### Finding the biaxial strain in the (010) plane at which In6Te2Se3S (Cm) has the desired band gap

This search concerns In6Te2Se3S (Cm): which biaxial strain in the (010) plane brings its band gap to 0.194 eV, within 0.008 eV? Each run is a calculation with PBE+D3(BJ) in VASP. The available settings are limited to -4.5, -3, -1.5 and 0 %, and no runs can be made at other values.

At 0 %, the first calculation yields 0.345 eV.

The first value, obtained at the extreme setting, exceeds the target. Only one side is left open, and the next run, with -3 %, gives 0.258 eV.

A straight line through the last two runs reaches the target at about -5.2 %. The nearest setting available is -4.5 %, which gives 0.192 eV.

This is within the tolerance, and the search ends here.